The strain along [100] under uniaxial stress that gives ZnGa2S4 (I-4) a chosen volume per atom

For ZnGa2S4 (I-4), the aim is to locate the strain along [100] under uniaxial stress at which the volume per atom equals 20.365 Å³ within 0.008 Å³. The runs below were done with PET-OMAD-S in UPET. For this question the available runs cover -1, -0.5, 0, +0.5 and +1 % only.

The opening run is made at 0 % and comes out at 20.405 Å³.

The value so far is too high, and since stretching a crystal usually gives it more volume, the next setting to try is -0.5 %, which gives 20.366 Å³.

This result lies within the tolerance, and the search ends.